Calculations with CP2K, using PBE+D4, are employed to determine the pressure at which the mean nearest-neighbour distance of InAuTe2 (P-6m2) equals 2.7990 Å to within 0.0020 Å. Calculations are, however, available only at 0, 0.5, 1 and 2 GPa, so the answer must be drawn from these settings alone.

At 0 GPa, the calculation yields 2.8076 Å. Because pressure usually brings the atoms closer together, a value that is too high indicates which side of the range to explore. The next run, at 1 GPa, yields 2.7774 Å. On a linear estimate, the target should be met at approximately 0.28 GPa. The closest setting on offer is 0.5 GPa, and there the result is 2.7986 Å. This falls within the tolerance, and the search concludes after three runs.